Which of 9 crystals of space group P4/nmm has a Young's modulus of 48.47 GPa, within 2.00 GPa? The Young's modulus is calculated with PET-OMat-S+D3(BJ) in UPET, one candidate at a time.

The formation energy of every candidate is known from earlier calculations:

| candidate | formation energy (eV/atom) |
|---|---|
| ZnSe | -0.50 |
| SrCaH4 | -0.60 |
| CsMgSb | -0.58 |
| RbMgSb | -0.57 |
| KCdP | -0.37 |
| CsCdP | -0.35 |
| CaLiSb | -0.98 |
| RbCdP | -0.34 |
| TiBrCl | -1.20 |

The choice draws on earlier results for crystals of space group P4/nmm: there, a higher formation energy usually comes with a lower Young's modulus.

First calculated is CaLiSb: 73.32 GPa. A higher formation energy should lower the result, so SrCaH4 (-0.60 eV/atom) follows and gives 73.66 GPa. Contrary to the rule, the result for SrCaH4 is further from the target. Other factors besides the formation energy play a part, and the search proceeds. A higher formation energy should lower the result, so RbCdP (-0.34 eV/atom) follows and gives 43.06 GPa. A straight line through the last two results puts the target at a formation energy of about -0.39 eV/atom. Of the remaining candidates, KCdP comes nearest, at -0.37 eV/atom, and gives 47.61 GPa. The search ends here. This crystal meets the target of 48.47 GPa.